One of 16 crystals that contain silicon is wanted whose density is 4.823 g/cm³ within 0.400 g/cm³. The density comes from AM05 runs in VASP, one crystal per run.

The mean atomic mass of each candidate, known beforehand, is listed below.

| candidate | structure | mean atomic mass (u) |
|---|---|---|
| HfNi2Si2 | I4/mmm | 70.41 |
| TaSiGe | I4mm | 93.89 |
| PtSi | P2_13 | 111.58 |
| PdSi | P2_13 | 67.25 |
| W2Si | P-31m | 131.92 |
| Si5Ge3Sn4 | Cm | 69.43 |
| Cr3Si | Pm-3n | 46.02 |
| NbSiC2 | R3m | 36.25 |
| NbPtSi2 | Pmmm | 86.04 |
| W3Si5Ge | Cm | 84.95 |
| SnGeSiC | Cm | 57.86 |
| IrRuSi4 | P4/mmm | 67.61 |
| Si3GeO8 | C2 | 23.74 |
| TaWMo2Si8 | I-4m2 | 65.11 |
| HfTi4Ta2VSi8 | Cmmm | 62.97 |
| Si3N4 | P31c | 20.04 |

In earlier results for crystals that contain silicon, mean atomic masses and densities mostly rise together: a higher mean atomic mass, a higher density. The selection follows this trend.

First run: PtSi, giving 12.738 g/cm³.

The value exceeds the target, so the next candidate has a lower mean atomic mass. NbSiC2, at 36.25 u, gives 4.934 g/cm³.

It meets the target 4.823 g/cm³, and the search ends with this crystal.